At which strain along [010] under uniaxial stress does the density of HfO2 (Pnma) reach 11.988 g/cm³, within 0.010 g/cm³? This is determined by calculations with PBEsol in the unnamed code. No settings other than -3, -2, -1 and 0 % were considered in the calculations.

First, a run at -3 % is performed, giving 12.075 g/cm³. The next run used -2 %, which gave 12.018 g/cm³. This setting was chosen on the side indicated by physics, since stretching a crystal usually lowers its density and the preceding value was too high.

Continuing in the same direction, a run at -1 % is made, as the last step fell short. It yields 11.960 g/cm³. Although 11.988 g/cm³ is bracketed by the results for -2 % and -1 %, which are neighbouring settings, neither result is close enough to it. No finer setting is available. The best result is 11.960 g/cm³, for -1 %, and linear interpolation puts the target at about -1.5 %.

All runs described above are listed in the table below, in the order in which they were carried out.

| strain (%) | density (g/cm³) |
|---|---|
| -3 | 12.075 |
| -2 | 12.018 |
| -1 | 11.960 |